**Search over strain along [0001] under uniaxial stress for a chosen transverse strain in Ga5AsP2N2 (R3m)**

The question is which strain along [0001] under uniaxial stress gives Ga5AsP2N2 (R3m) a transverse strain of -0.204 %, within 0.050 %. It is answered by calculations with PET-MAD-S 1.6, carried out in UPET. Calculations are available only at the following settings: -2, -1, +1 and +2 %.

The search begins at +2 %, which gives -0.454 %. It is known that a crystal that is stretched in one direction usually shrinks across it. With the current value too low, the next run therefore uses -1 % and returns 0.252 %.

Drawing a straight line through the last two results gives about +0.9 % for the target. The run is made at +1 %, the nearest available setting, and yields -0.227 %. That is close enough to -0.204 %, and no further runs are made. In total three runs were needed.

For reference, the runs described above are tabulated here in the order in which they were performed.

```
strain (%)  transverse strain (%)
2                          -0.454
-1                          0.252
1                          -0.227
```